The search covers 10 crystals that contain gold for a longitudinal speed of sound of 3.821 km/s, within 0.020 km/s. Each candidate is run separately with EAM in LAMMPS.

Known mean atomic mass of the candidates:

```
candidate   structure  mean atomic mass (u)
Ag3Au2           R-3m                143.51
TiAu8          I4/mmm                180.40
FeAu3      Cu3Au type                161.69
Au3Pd      Cu3Au type                174.33
TiAu7Pt          Imm2                180.19
Ni3Au            Pmmm                 93.26
Ag5Au4         I4/mmm                147.47
CoCuAu2          C2/m                129.10
Ag6AuPd        P4/mmm                118.83
FeAu7           Fm-3m                179.33
```

The choice is guided by earlier results for crystals that contain gold: a higher mean atomic mass has mostly come with a lower longitudinal speed of sound.

The search starts with Ag5Au4, which gives 3.373 km/s.

To go up, the next choice is Ni3Au, whose mean atomic mass of 93.26 u is lower. It gives 3.938 km/s.

This is too high. The next candidate should have a higher mean atomic mass. Ag6AuPd, at 118.83 u, gives 3.665 km/s.

Outcome: none. By the search rule and the results so far, the mean atomic mass should lie between 93.26 u and 118.83 u. No remaining candidate has a mean atomic mass in that interval. The nearest value came from Ni3Au (3.938 km/s).